This section looks at the mean nearest-neighbour distance of Ti2SnC (P6_3/mmc). We look for the strain along [0001] under uniaxial stress where it equals 2.333 Å, within 0.001 Å. All runs use r2SCAN in the unnamed plane-wave code. The runs are limited to -2, -1, 0, +1 and +2 %.

We begin with a run at 0 %. It gives 2.342 Å. The result was too high, so the setting had to change. From physics, stretching a crystal usually moves its atoms apart. This points to −2 %, which gave 2.332 Å. This is within the tolerance, and the search is finished.